Here are 9 crystals of space group P3m1 that contain arsenic. We want one whose density comes to 6.4 g/cm³, within 0.1 g/cm³. Candidates are calculated one after another with PBEsol in GPAW.

Before any calculation, the mean atomic mass of every candidate is at hand:

```
candidate    mean atomic mass (u)
Ag2PbAsI                    125.0
Al2Ga2SbAs3                  67.5
AlIn2As3                     80.2
CaZn2BiAs                    90.9
In2BAs3                      77.5
NaAsTeSe                     76.1
B2AsN                        27.6
Al4SbAsN2                    41.6
Al2InSb2As                   81.2
```

Among crystals of space group P3m1 that contain arsenic, a higher mean atomic mass usually goes with a higher density. The search uses this as a guide.

The search opens with NaAsTeSe. Its density is 3.8 g/cm³. The result is too low. The next pick is Ag2PbAsI, with a higher mean atomic mass of 125.0 u. It returns 7.8 g/cm³. That is too high, so the next candidate should have a lower mean atomic mass. The choice is CaZn2BiAs, whose mean atomic mass is 90.9 u. It gives 6.4 g/cm³. The result falls within the tolerance. This is the crystal the search set out to find.